You wanted to know what pressure brings the minimum optical phonon frequency of HfRh3 (Cu3Au type) to 153.6 cm⁻¹, give or take 1.0 cm⁻¹. I ran PET-OMat-S calculations in UPET 0.3.1 to find out. Bear in mind that the only settings available for runs are 0, 5, 10, 15 and 20 GPa.

The first run, at 0 GPa, gave 124.5 cm⁻¹.

The first run used a setting at one end of the range, and its result was too low. That leaves only the settings on one side, so I tried 5 GPa next, which gave 132.2 cm⁻¹.

A straight line through the last two runs reaches the target at about 18.9 GPa. The nearest available setting is 20 GPa, which gave 153.1 cm⁻¹.

That falls within the tolerance, so no further runs were needed.